# Search among crystals that contain lithium for a target maximum zone-centre phonon frequency without LO shift

This section describes a search among 14 crystals that contain lithium for a maximum zone-centre phonon frequency without LO shift of 1253.62 cm⁻¹, with a tolerance of 8.00 cm⁻¹. Calculations are performed with PBEsol in CP2K 2026.2, one candidate at a time. The volume per atom of each candidate, known from earlier calculations, is listed below.

| candidate | structure | volume per atom (Å³) |
|---|---|---|
| Li2CdPt | F-43m | 15.6 |
| LiZnP | half-Heusler | 15.4 |
| LiCo2Sn | Heusler | 13.0 |
| LiPb | Fd-3m | 25.8 |
| LiGa | Fd-3m | 14.6 |
| Li2TiAl | Heusler | 14.6 |
| Li2Au | I4/mcm | 17.5 |
| LiCdPdSn | F-43m | 17.7 |
| LiZnSn2 | P-3m1 | 22.1 |
| LiAl2Pd | Heusler | 14.0 |
| KLi2Sb | Heusler | 23.2 |
| CaLiH3 | cubic perovskite | 9.2 |
| BaLi2I4 | P-42m | 44.5 |
| LiAl2Ir | Heusler | 13.6 |

Among crystals that contain lithium, earlier results show that the maximum zone-centre phonon frequency without LO shift is mostly lower where the volume per atom is larger. The candidates are chosen with this in mind. The search starts with Li2TiAl, which gives 470.44 cm⁻¹. This result is below the target, so a crystal with a smaller volume per atom is taken next: CaLiH3, whose volume per atom is 9.2 Å³. It gives 1256.70 cm⁻¹. With this result inside the tolerance, the crystal is identified as the one sought, after two runs.